We search among 16 films with (001) faces for one with an ionisation energy of 5.7 eV within 0.1 eV, computing one candidate after the other with r2SCAN in GPAW. Earlier calculations give the mean nearest-neighbour distance of each candidate, as the following table lists.

```
candidate     crystal structure                     film  mean nearest-neighbour distance (Å)
BiVO4(001)               I4_1/a                   11.6 Å                                1.816
CaSe(001)             rock salt                    8.8 Å                                2.934
CsI(001)                      –  12 Å, Cs at the surface                                3.868
ZnS(001)               P4_2/mnm                    3.8 Å                                2.194
CaC2(001)                I4/mmm                    9.5 Å                                1.689
PbSe(001)             rock salt                    6.2 Å                                2.789
MgO(001)              rock salt                    4.2 Å                                2.104
GaAs(001)                  Pa-3                   10.6 Å                                2.404
PdPtAs4(001)             P2_1/c                    6.0 Å                                2.403
SnSe(001)             rock salt                   15.0 Å                                2.843
NaCl(001)             rock salt                   14.0 Å                                2.786
BaSe(001)             rock salt                   16.7 Å                                3.288
AlAs(001)                  Pa-3                   10.4 Å                                2.401
BaS(001)              rock salt                    9.6 Å                                3.170
AlGaS3(001)                C2/m                   20.3 Å                                2.281
RbF(001)              rock salt                   17.2 Å                                2.793
```

To choose candidates, we use a trend from earlier results: among films with (001) faces, a larger mean nearest-neighbour distance mostly comes with a lower ionisation energy.

SnSe(001) comes first. Its ionisation energy is 4.0 eV. The value lies below the target, so the next candidate has a smaller mean nearest-neighbour distance: BiVO4(001) at 1.816 Å, giving 7.5 eV. Fitting a straight line to the last two results places the target at a mean nearest-neighbour distance of about 2.344 Å. AlAs(001), at 2.401 Å, is the closest of those left, and its result is 5.7 eV. This meets the target 5.7 eV, so this crystal is the one we look for. The search ends after three runs.